## Searching crystals that contain carbon for a chosen elastic constant C11

We looked among 10 crystals that contain carbon for one whose elastic constant C11 came to 116.0 GPa, within 10.0 GPa, calculating one candidate after another with PET-OMat-S in UPET. The formation energy of the candidates had been calculated before, and the values appear in the table below.

<table>
<tr><th>candidate</th><th>structure</th><th>formation energy (eV/atom)</th></tr>
<tr><td>Zn2Ni6C</td><td>Fm-3m</td><td>-0.1857</td></tr>
<tr><td>Ta5C6</td><td>P6_3/mcm</td><td>-0.2338</td></tr>
<tr><td>Zr2CN</td><td>P4/mmm</td><td>-1.4167</td></tr>
<tr><td>TaSiC</td><td>P3_212</td><td>0.4455</td></tr>
<tr><td>NbAlC2</td><td>P-6</td><td>0.4592</td></tr>
<tr><td>LuFe2B2C</td><td>I4/mmm</td><td>-0.4087</td></tr>
<tr><td>ScGa3C3</td><td>P6_3/mmc</td><td>0.0769</td></tr>
<tr><td>Mg3InC</td><td>Pm-3m</td><td>0.1166</td></tr>
<tr><td>Ti2V2CN</td><td>I-4m2</td><td>-0.7981</td></tr>
<tr><td>NbAlC2</td><td>P4/mmm</td><td>-0.0119</td></tr>
</table>

Among crystals that contain carbon, a higher formation energy had mostly gone together with a lower elastic constant C11 in earlier results. The search made use of this.

Zr2CN was calculated first. Its elastic constant C11 came to 436.5 GPa. With the result too high, the next pick was Zn2Ni6C, whose formation energy was higher at -0.1857 eV/atom. It gave 258.6 GPa. The value was too high, pointing to a higher formation energy. The next candidate, TaSiC with 0.4455 eV/atom, gave 121.9 GPa. That was close enough to 116.0 GPa, so this crystal was the one the search had been looking for. It took three runs.